Crystals of space group R3c screened for a wanted formation energy

This section identifies which of 8 crystals of space group R3c has a formation energy of -0.1691 eV/atom, within 0.0300 eV/atom. We calculated candidates one by one with PET-OMat-S+D3(BJ) in UPET 0.3.1. The table gives the mean atomic mass, known beforehand for all candidates.

```
candidate,mean atomic mass (u)
GaInS3,56.1
Ag3SbS3,77.4
ZnSnS3,56.1
Na3SbS3,41.0
AlInSe3,75.7
Cu3SbS3,58.4
Au3SbS3,115.5
AlInS3,47.6
```

Earlier results for crystals of space group R3c show that those with a higher mean atomic mass mostly have a higher formation energy. We used this to guide the choice.

The first calculation, for Cu3SbS3, gives -0.2334 eV/atom. To raise the result, we chose Ag3SbS3, whose mean atomic mass is higher (77.4 u). This gives -0.1892 eV/atom. Its value matches -0.1691 eV/atom within the tolerance, so this crystal is the one we looked for.